**Setting the volume per atom of Zr7HfN8 (C2/m) by varying the biaxial strain in the (001) plane**

The aim is the biaxial strain in the (001) plane at which Zr7HfN8 (C2/m) has a volume per atom of 11.98 Å³, to within 0.01 Å³. Calculations use MACE-MPA-0 in MACE. Only the settings -2.25, -1.5, -0.75 and 0 % are available for calculation, and no values in between can be run.

A first run at 0 % yields 12.17 Å³. It is known that stretching a crystal usually gives it more volume. Because the current value is too high, the next run used -1.5 % and obtained 11.98 Å³. That result is within the tolerance, and the search stops after two runs.